## A target ionisation energy among films with (11-20) faces

This search goes through 8 films with (11-20) faces one at a time, calculating the ionisation energy with r2SCAN in VASP, until one reaches 5.606 eV within 0.030 eV. All structures were relaxed with PBEsol before these calculations.

Previous calculations provide the band gap for every candidate, listed below.

```
candidate          crystal structure   film  band gap (eV)
MgCd3Te2S2(11-20)                R3m  8.7 Å            2.0
ZnSnN2(11-20)                   P3m1  3.4 Å            1.1
AlBAs2(11-20)                    R3m  3.7 Å            1.8
TaAgO3(11-20)                   R-3c  8.2 Å            2.2
MgCdSe2(11-20)                   R3m  8.5 Å            2.5
Si3SnC4(11-20)                  P3m1  8.0 Å            0.7
Al5AsP2N2(11-20)                 R3m  5.4 Å            0.8
SrCuSb(11-20)               P6_3/mmc  8.9 Å            1.1
```

Earlier results for films with (11-20) faces suggest that the ionisation energy is mostly higher where the band gap is larger, and the search uses this as a guide.

For AlBAs2(11-20), the first candidate, the ionisation energy is 5.728 eV. Too high. A smaller band gap should help, so ZnSnN2(11-20) (1.1 eV) comes next, giving 5.598 eV. This meets the target of 5.606 eV, so it is the crystal in question.